The aim here is to find the biaxial strain in the (001) plane at which LaAs (rock salt) has a volume per atom of 31.604 Å³, within 0.200 Å³. The calculations use PBE in GPAW. Keep in mind that results exist only at 0, +1.5, +3 and +4.5 %.

A first calculation at +4.5 % comes out at 32.025 Å³. So far the result is too high. We know that stretching a crystal usually gives it more volume, so the search moves to +1.5 %. That run gives 30.480 Å³. The last two points, joined by a straight line, hit the target at about +3.7 %. At +3 %, the nearest setting on offer, the result is 31.249 Å³. Neither +3 % nor +4.5 % gives a result within the tolerance, although the target of 31.604 Å³ lies between them and no setting sits in between. The best available is +3 %, which gives 31.249 Å³. Drawing a straight line between the two results, the target would be reached at roughly +3.7 %.